### A crystal with the wanted maximum atomic spin moment among films that contain nickel

I search 8 films that contain nickel for a maximum atomic spin moment of 1.29 μB, within 0.09 μB. Each candidate gets its own LDA calculation in Quantum ESPRESSO. For the structures, I rely on relaxations done with PBE before the present calculations.

The density of states near the Fermi level of each candidate is known from earlier calculations and appears in the table below.

```
candidate	crystal structure	film	DOS within 0.2 eV of the Fermi level (states/eV per atom)
Co2Ni3H5(001)	–	9 Å, Co at the surface	0.84
Ni2Pd(11-20)	–	8 Å, Pd at the surface	1.97
NiPt(110)	P4/mmm	9.6 Å	1.70
Ni2Pt3(001)	–	10 Å, Ni at the surface	1.74
MnFeNi4Si2(110)	–	8 Å, Fe at the surface	0.91
MnNiP(010)	Pnma	6.9 Å	0.87
FeNi3(111)	Cu3Au type	10.2 Å	0.90
MnNi2Si(110)	–	8 Å, Mn at the surface	0.61
```

For films that contain nickel, earlier results show the maximum atomic spin moment mostly falling as the density of states near the Fermi level rises. I use this to pick the next candidate.

My first calculation is for Ni2Pd(11-20) and gives 0.83 μB. Since the result lies below the target, I pick Ni2Pt3(001), whose density of states near the Fermi level is lower at 1.74 states/eV per atom. It gives 0.92 μB. A straight line through the last two results puts the target at a density of states near the Fermi level of about 0.79 states/eV per atom. Of the crystals left, Co2Ni3H5(001) comes nearest (0.84 states/eV per atom), and it gives 1.27 μB. This meets the target 1.29 μB within the tolerance, and the search ends with this crystal.